**HfTiN2Cl2 (P2_1/m): setting the lattice parameter a by varying the share of Cl replaced by Br**

At which share of Cl replaced by Br does the lattice parameter a of HfTiN2Cl2 (P2_1/m) come to 8.028 Å, within 0.001 Å? This was determined from PBE+D3(BJ) calculations in GPAW. Runs can only be performed at the following settings: 0, 25, 50, 75 and 100 %.

The initial run was done at 75 % and yields 8.033 Å.

The value is above the target. Since a single run does not show which way to go, a second one was made at 100 %, giving 8.028 Å.

With this, the tolerance is satisfied and the search was stopped.